Using r2SCAN+D3(BJ) in the unnamed plane-wave code, we look for the biaxial strain in the (001) plane that gives Hf3Te2 (I4/mmm) a volume per atom of 25.06 Å³, within 0.06 Å³. We are restricted to the settings -1.2, 0, +1.2 and +2.4 %, since these are the only ones for which calculations can be run.

Starting at 0 %, we find 24.62 Å³. It helps here to recall that stretching a crystal usually gives it more volume. The value obtained so far is too low, so the next run uses +2.4 %, on the side this indicates, and yields 25.43 Å³. A straight line through the last two runs reaches the target at about +1.3 %. The nearest setting available is +1.2 %, which gives 25.03 Å³. With this result inside the tolerance, the search is complete. It took three runs.

The table below lists every run described above, in the order in which it was made.

```
strain (%)	volume per atom (Å³)
0	24.62
2.4	25.43
1.2	25.03
```